The target is a mean nearest-neighbour distance of 2.25 Å for TaNbW2O8 (Cmm2), with a tolerance of 0.02 Å. The setting varied is the share of O replaced by S. Each run uses PBEsol in VASP 6.6.1. Runs were possible only at the settings 0, 25, 62.5, 87.5 and 100 %.

We begin at 100 %. The result is 2.36 Å. Since the first setting lies at one end of the range, a result that is too high leaves only one side open. The search moves to 87.5 %. This run gives 2.26 Å. This value meets the target of 2.25 Å within the tolerance. The search is complete.